Calculations with r2SCAN in the unnamed code, performed for one candidate at a time, were used to find which of 10 crystals of space group P4/mmm has a formation energy of -3.1697 eV/atom, within 0.0100 eV/atom.

The mean nearest-neighbour distance of each candidate, known from earlier calculations, is listed in the following table.

| candidate | mean nearest-neighbour distance (Å) |
|---|---|
| Al3CuRu2 | 2.545 |
| Ba2NbAlO6 | 2.134 |
| Al2NiCu | 2.498 |
| Ti2TaBi | 2.891 |
| TaRhRu2 | 2.725 |
| Mn2PdIr | 2.671 |
| Sc2AlGa | 2.907 |
| TiTaVAl5 | 2.735 |
| Sc2AlCo | 2.792 |
| LiLaIn6 | 3.182 |

Earlier results for crystals of space group P4/mmm show that those with a larger mean nearest-neighbour distance mostly have a higher formation energy, and this trend guided the choice of candidates.

With LiLaIn6 as the first candidate, the formation energy is -0.3685 eV/atom. Next, Ba2NbAlO6 was chosen for its smaller mean nearest-neighbour distance of 2.134 Å, since the previous value was too high. It yields -3.1702 eV/atom. No other candidates were needed, because this crystal meets the target of -3.1697 eV/atom within the tolerance.